Task: find the biaxial strain in the (001) plane that brings the density of Cs2SnCl6 (Fm-3m) to 3.484 g/cm³ (tolerance 0.005 g/cm³). Method: PET-MAD-S 1.6, program: UPET. The set of settings for which results can be obtained is limited to -1.5, -0.75, 0, +0.75 and +1.5 %.

First run: 0 %, result 3.454 g/cm³. The value so far is too low. Since stretching a crystal usually lowers its density, the next run uses -1.5 %. It gives 3.514 g/cm³.

The linear estimate from the last two runs is about -0.75 %. The next run is at the nearest setting, -0.75 %, and gives 3.487 g/cm³. The tolerance is met, so no further run is needed.